Which biaxial strain in the plane normal to [001] brings SnSe2 (2H-MoS2 type) to the wanted pressure

Here is how I looked for the biaxial strain in the plane normal to [001] that brings the pressure of SnSe2 (2H-MoS2 type) to 1.1 GPa, within 0.1 GPa. All runs used r2SCAN+rVV10 in the unnamed plane-wave code. Runs are possible at -4.92, -1.24, -0.92, +3.36 and +3.68 % and at no setting in between.

At +3.36 %, the first result was -2.3 GPa. With the current value too low, and given that stretching a crystal lowers the pressure in it, the sensible next step was -1.24 %. It produced 1.1 GPa. That was close enough, so the search ended after two runs.